Our task is to find the biaxial strain in the (001) plane that brings the minimum direct gap of Si2GeN4 (P2_1/m) to 3.65 eV, within 0.01 eV. Each trial is a calculation with LDA, run in SIESTA. The atomic positions and cell shapes had already been relaxed with PBE. The present calculations start from those structures. Runs can only be made at -2, -1, 0, +1 and +2 %.

The first run, at 0 %, gives 3.59 eV.

That is too low. One run does not show which way to go, so a second run follows at -1 %. It gives 3.65 eV. We are now within the tolerance, and the search is complete.